Our task is to find, among 11 crystals of four elements, a crystal whose effective hole mass is 0.48 mₑ, within 0.05 mₑ. Each candidate is calculated in turn with PBEsol, using VASP. We start from values of band gap that were already calculated for every candidate:

```
candidate	structure	band gap (eV)
HfSiSn2O8	P3m1	2.846
CaMgCdSb2	P3m1	0.576
Li2Nb2PbO7	I4/mmm	1.574
LaInTeO	R3m	0.820
Si2GeSnO8	Pm	2.280
Li4LaNbN4	P2/m	0.934
Ba3Zr2Nb2O12	R-3m	2.134
MgCd4Te3Se2	Imm2	0.772
ZnCd3HgTe5	P1	0.391
YSc4In2N7	Cm	0.785
Mg5PbSe4S2	Cm	1.480
```

Among crystals of four elements, a larger band gap has mostly gone together with a larger effective hole mass in earlier results, and this guides our choice.

First we calculate Li2Nb2PbO7 and find 1.02 mₑ. Since we are above the target, we choose a crystal with a smaller band gap. Li4LaNbN4, at 0.934 eV, gives 0.50 mₑ. That is close enough to the target of 0.48 mₑ, so this crystal is our answer.